# Debye temperature of crystals of space group P4/mmm and selection of a candidate

Among 11 crystals of space group P4/mmm, a crystal with a Debye temperature of 162.0 K ± 20.0 K is sought. Candidates are calculated one after another using VASP at the PBEsol level. For each candidate, the volume per atom has been obtained in earlier calculations. These values are listed here.

```json
[
  {"candidate": "NiPtRu2", "volume per atom (Å³)": 13.11},
  {"candidate": "Ti2NbAl5", "volume per atom (Å³)": 15.74},
  {"candidate": "HfTaC2", "volume per atom (Å³)": 11.51},
  {"candidate": "LuBi2IO4", "volume per atom (Å³)": 17.73},
  {"candidate": "AlGaRu2", "volume per atom (Å³)": 13.27},
  {"candidate": "Li2IBr", "volume per atom (Å³)": 22.97},
  {"candidate": "NbTeF2", "volume per atom (Å³)": 21.98},
  {"candidate": "Mg4SiGe", "volume per atom (Å³)": 21.25},
  {"candidate": "Ca2SeO", "volume per atom (Å³)": 20.25},
  {"candidate": "RbKBr2", "volume per atom (Å³)": 37.86},
  {"candidate": "CsKI2", "volume per atom (Å³)": 50.53}
]
```

The choice of candidates is guided by earlier results for crystals of space group P4/mmm, in which a larger volume per atom mostly goes with a lower Debye temperature. A first calculation for NbTeF2 gave a Debye temperature of 327.0 K. As the last result is too high, RbKBr2, with a larger volume per atom (37.86 Å³), was calculated next and gave 152.6 K. With this result inside the tolerance, the search among the crystals was concluded after two runs.